The question is at which pressure the mean nearest-neighbour distance of MgCdSn2S4 (Cmmm) reaches 2.69 Å, within 0.01 Å. Calculations with r2SCAN in VASP 6.6.1 answer it. Calculations are available only at 0, 2, 4, 6 and 8 GPa, so the answer must be chosen from these settings.

A first calculation at 8 GPa yields 2.67 Å.

The value so far is too low. Since pressure usually brings the atoms closer together, the next run uses 6 GPa, which gives 2.69 Å. This meets the target of 2.69 Å within the tolerance, and no further runs are needed.